Task: find the share of Ga replaced by Al at which the volume per atom of Ga8As7P (Cm) reached 23.588 Å³, within 0.020 Å³. Calculations were run with PBE in CP2K 2026.2. We could run the calculations at 0, 25, 62.5, 75 and 100 %, and at no other settings.

The series began at 25 %, with a result of 23.494 Å³. Too low. With only one point the direction was not known, so a second run followed at 75 %, giving 23.328 Å³.

Stepping the wrong way had made things worse, so 0 %, on the opposite side, was tried next and gave 23.583 Å³. That met the target within the tolerance. The search was closed after three runs.